**Search over strain along [100] under uniaxial stress for a set mean nearest-neighbour distance in Ta2NbVC4 (Pmm2)**

Target: a mean nearest-neighbour distance of 2.180 Å for Ta2NbVC4 (Pmm2), within 0.001 Å. The setting varied is strain along [100] under uniaxial stress, and each run uses r2SCAN in VASP 6.6.1. Calculations are restricted to -2.25, -1.5, -0.75 and 0 %, with no values in between.

The search starts at -0.75 %, which gives 2.176 Å.

With the result too low and given that stretching a crystal usually moves its atoms apart, the search moves to 0 %: 2.180 Å. That is close enough to 2.180 Å, and the search finishes here.